We seek the biaxial strain in the (11-20) plane for which the density of AlIn3O6 (R3) equals 6.62 g/cm³ within 0.01 g/cm³. The calculations are done with SevenNet-l3i5 using SevenNet 0.13.0. Calculations could be carried out at -2.4, -1.6, -0.8 and 0 % and at no other settings.

Run one is at -0.8 %, with a result of 6.56 g/cm³. The value obtained so far is too low. Since stretching a crystal usually lowers its density, the search moves to -2.4 %. This run gives 6.68 g/cm³. A straight line through the last two runs reaches the target at about -1.60 %. The nearest available setting is -1.6 %. It gives 6.62 g/cm³. This is close enough to the target value of 6.62 g/cm³. The search therefore ends.